Finding the thickness of a film with (11-20) faces that gives ZnHgTeSe (P3m1) a set ionisation energy

We calculate the ionisation energy of ZnHgTeSe (P3m1) with PBEsol in VASP at several values of the thickness of a film with (11-20) faces until it equals 5.317 eV within 0.010 eV. Runs can be made at 6.5, 8.6, 10.8 and 12.9 Å only.

The run at 8.6 Å comes out at 5.427 eV.

Too high, and one run shows no direction, so a second run follows at 10.8 Å: 5.311 eV.

The result is close enough to 5.317 eV, so the search is complete after two runs.